For TaNbCN (P4/mmm), the biaxial strain in the (100) plane that brings the strain normal to the plane to -1.1 % within 0.2 % was sought through calculations with PBEsol in Quantum ESPRESSO. Runs are restricted to the settings -2.4, -1.2, +1.2 and +2.4 %.

A first run was made at +1.2 % and gave -0.8 %. Because a crystal that is stretched in a plane usually gets thinner across it, a value that is too high indicates on which side the next setting should lie. Accordingly, +2.4 % was tried, with a result of -1.6 %. The search was concluded without success. Neighbouring settings +1.2 % and +2.4 % give results on either side of -1.1 %, but outside the tolerance. A linear estimate puts the target at roughly +1.6 %, while the best available result is -0.8 %, for +1.2 %.